Which of 15 crystals that contain cadmium has a minimum direct gap of 5.57 eV, within 0.10 eV? The candidates are calculated one by one with PBE0@PBE in GPAW 26.7.0. Prior to these calculations, all structures were relaxed with r2SCAN. Prior to the search, the mean atomic mass of each candidate is known. These values are given below.

\begin{tabular}{lrr}
\hline
candidate & structure & mean atomic mass (u) \\
\hline
Mg3Zn3Cd2Se8 & Cmm2 & 70 \\
CdSnO3 & R-3 & 56 \\
Mg2Cd2Te3Se & Fmm2 & 92 \\
Ba2CdGe2O7 & P-42\_1m & 54 \\
Li4Cd2GeSnS8 & Pm & 44 \\
ZnCd2HgTe4 & P3m1 & 125 \\
MgZnCd2Te4 & Pm & 103 \\
MgZrCdGeO6 & R3 & 40 \\
Cd5PbS6 & Cm & 80 \\
Cd5SeS4 & Cm & 77 \\
Cd2Sn3O8 & C2/m & 55 \\
KCdF3 & cubic perovskite & 42 \\
Cd3Se2S & P3m1 & 88 \\
Cd2HgSeS2 & Imm2 & 95 \\
CaCd2P2 & P-3m1 & 65 \\
\hline
\end{tabular}

Earlier results for crystals that contain cadmium show that those with a higher mean atomic mass mostly have a smaller minimum direct gap. This guides the choice of candidates.

A first calculation for Li4Cd2GeSnS8 yields 3.89 eV. As the value falls short of the target, the next candidate is chosen with a lower mean atomic mass. This is MgZrCdGeO6 (40 u), which yields 5.52 eV. This identifies the crystal sought, after two runs.